# Search among antimony-doped crystals for a wanted change in volume per atom

The search covers 12 antimony-doped crystals. Sought: a change in volume per atom of 1.244 % within 0.200 %, calculated with PBE in the unnamed code, one candidate per run. Earlier calculations give the following distance to the site's neighbours for the candidates.

```
candidate    crystal structure                                                             defect  mean distance to neighbours (Å)
B2Te5                     I4/m                                         Sb-doped, cell of 28 atoms                             3.11
ZnCdGeSnO6                  R3                                         Sb-doped, cell of 40 atoms                             2.05
ZnCdTe2                    R3m                                         Sb-doped, cell of 28 atoms                             3.00
Si3Ge2                    C2/m                                         Sb-doped, cell of 40 atoms                             2.64
Pb6Te2SeS3                P2/m                                         Sb-doped, cell of 24 atoms                             2.94
Ni2Pt2Si3Ge               P4mm  Sb-doped, −2% biaxial strain in the (001) plane, cell of 32 atoms                             2.75
Si3Ge3N8                    Pm                                         Sb-doped, cell of 28 atoms                             2.03
MgZnSiGeO6                  R3                                         Sb-doped, cell of 40 atoms                             2.30
SiGe3                      R3m                                         Sb-doped, cell of 64 atoms                             2.66
CdPbTe2                   R-3m                                         Sb-doped, cell of 28 atoms                             3.12
HfSiO4                I4_1/amd                                         Sb-doped, cell of 48 atoms                             1.96
Cr4AlCuTe8               F-43m                                         Sb-doped, cell of 28 atoms                             2.72
```

For antimony-doped crystals, distance to the site's neighbours and change in volume per atom have mostly moved in opposite directions in earlier results: a larger distance to the site's neighbours, a smaller change in volume per atom. Candidates are picked accordingly.

1. Run 1: Sb-doped Pb6Te2SeS3. Result -0.120 %.
2. A smaller distance to the site's neighbours should raise the result. Candidate Sb-doped SiGe3 (2.66 Å) gives 1.373 %.

This crystal is the one sought. Search complete.